### Adjusting strain along [001] under uniaxial stress to obtain a given volume per atom for LiF (rock salt)

At which strain along [001] under uniaxial stress does the volume per atom of LiF (rock salt) come to 8.11 Å³, within 0.01 Å³? I settle this with r2SCAN calculations in GPAW. I can run the calculations only at the following settings: -1, -0.5, 0, +0.5 and +1 %.

Run 1 is at 0 %. It gives 8.15 Å³. So far the value is too high. It is known that stretching a crystal usually gives it more volume. I therefore choose -1 % as the next setting and obtain 8.11 Å³. With this the target is met, and I close the search after two runs.